Finding the biaxial strain in the (001) plane that gives Si2GeN4 (Cc) a wanted effective electron mass

Question: what biaxial strain in the (001) plane gives Si2GeN4 (Cc) an effective electron mass of 0.550 mₑ, within 0.020 mₑ? Runs at several settings with PBEsol in Quantum ESPRESSO answer it. Only the following settings can be run: -2.25, -1.5, -0.75 and 0 %.

We start at 0 % and obtain 0.512 mₑ. First run: extreme setting, value too low. Only the settings on one side remain, so −1.5 % comes next. Result: 0.704 mₑ.

Since the results at −1.5 % and 0 % bracket the target, we try −0.75 %, which lies in between, and get 0.592 mₑ. The search ends without a match. The target 0.550 mₑ lies between the results for −0.75 % and 0 %, which are neighbouring settings, but neither result is within the tolerance. The closer one is 0 %, with 0.512 mₑ. A straight line between the two results reaches the target at about −0.36 %.